# Matching a target density within crystals that contain gold

Among 9 crystals that contain gold, we look for one with a density of 9.943 g/cm³ within 0.400 g/cm³, calculating candidates one at a time with PBE in VASP. For all candidates, the mean atomic mass is known beforehand and listed below.

```
candidate    structure  mean atomic mass (u)
MgAu3         P6_3/mmc                 153.8
GaCo4AuS8        F-43m                  54.2
Sc3CuAu2Si3       Amm2                  75.2
Li2GaAu          F-43m                  70.1
CaZrAu2Sn2         R3m                 127.1
AuSbO2            R-3m                  87.7
HfAu2           I4/mmm                 190.8
Zn2AuPtGe2        R-3m                 111.3
AgAuB4C4          P2/m                  39.6
```

Earlier results for crystals that contain gold show that those with a higher mean atomic mass mostly have a higher density, which guides the choice.

Li2GaAu comes first and gives 7.694 g/cm³. Since the result is too low, we turn to a higher mean atomic mass and take AuSbO2 (87.7 u). It gives 8.208 g/cm³. A straight line through the last two results puts the target at a mean atomic mass of about 147.1 u. Of those left, MgAu3 (153.8 u) comes nearest and gives 14.383 g/cm³. A straight line through the last two points gives a mean atomic mass of about 106.3 u. We take Zn2AuPtGe2, whose mean atomic mass of 111.3 u is nearest among those left, and obtain 9.876 g/cm³. It is thus the crystal sought, identified after four runs.